Among 10 crystals of space group Pmm2 that contain rhodium, one with a net spin moment per atom of 0.62 μB, within 0.05 μB, is sought. Calculations use PBEsol in VASP, one candidate per run.

Mean nearest-neighbour distance for each candidate, from earlier calculations:

```
candidate     mean nearest-neighbour distance (Å)
Co2NiRh                                    2.4781
Al8Co3Cu3Rh2                               2.4922
CoNi2Cu2Rh                                 2.4614
Co6RhRu                                    2.4469
Al6CoNi3Rh2                                2.4952
CoCu2Pt2Rh                                 2.5715
CoCu2RhIr2                                 2.5490
Co11Rh                                     2.4310
Co6NiRh                                    2.4382
NiPd2Rh                                    2.5937
```

Guide for crystals of space group Pmm2 that contain rhodium: a larger mean nearest-neighbour distance mostly means a smaller net spin moment per atom, according to earlier results.

1. First run: NiPd2Rh, giving 0.41 μB.
2. Since the value falls short of the target, CoCu2RhIr2 is chosen next for its smaller mean nearest-neighbour distance of 2.5490 Å. Result: 0.35 μB.
3. The rule of thumb fails for CoCu2RhIr2, whose result moved away from the target. The mean nearest-neighbour distance is not the sole influence. Further candidates follow. To raise the value, a crystal with a smaller mean nearest-neighbour distance is taken: Al8Co3Cu3Rh2, at 2.4922 Å. Its result is 0.04 μB.
4. The result for Al8Co3Cu3Rh2 moved away from the target, contrary to the rule of thumb. The mean nearest-neighbour distance is therefore not the only factor. The search continues. Since the value falls short of the target, Co11Rh is chosen next for its smaller mean nearest-neighbour distance of 2.4310 Å. Result: 1.50 μB.
5. By a linear estimate from the last two results, the target lies at a mean nearest-neighbour distance near 2.4679 Å. CoNi2Cu2Rh, at 2.4614 Å, is the closest remaining candidate and gives 0.60 μB.

This is the crystal sought, and the search ends.